Using HSE06 in the unnamed code, we calculate the electron affinity of 12 films with (010) faces one by one until a value of 4.0 eV, within 0.1 eV, turns up. The geometries were taken from an earlier relaxation with PBEsol. We start from the band gap of each candidate, known from earlier calculations:

| candidate | crystal structure | film | band gap (eV) |
|---|---|---|---|
| Cd4Se3S(010) | Cm | 10.6 Å | 2.424 |
| ScIn2Cu3O6(010) | C2/m | 14.8 Å | 1.732 |
| ScInN2(010) | – | 8 Å, Sc at the surface | 0.622 |
| CdGeN2(010) | – | 14 Å, Cd at the surface | 2.185 |
| PbO2(010) | – | 15 Å, O at the surface | 1.029 |
| Ga2HgSe2(010) | C2/m | 7.5 Å | 1.011 |
| ScGe2SbTe5(010) | Cm | 11.9 Å | 1.168 |
| Hg3SeS2(010) | Cm | 19.0 Å | 0.809 |
| Na2GaCoO4(010) | C2/m | 5.9 Å | 2.998 |
| Sc2TiSiO7(010) | Cm | 13.0 Å | 5.644 |
| AlIn4Sb2P3(010) | Cm | 8.5 Å | 1.682 |
| TiSiN2O(010) | Cc | 11.6 Å | 3.062 |

We choose candidates with one rule in mind: in earlier results for films with (010) faces, those with a larger band gap mostly had a smaller electron affinity.

We start with CdGeN2(010). Its electron affinity comes out as 4.3 eV.

That result is too high, so a crystal with a larger band gap comes next: Cd4Se3S(010), whose band gap is 2.424 eV. It gives 4.0 eV.

That matches the target within the tolerance. This crystal is the one we were looking for.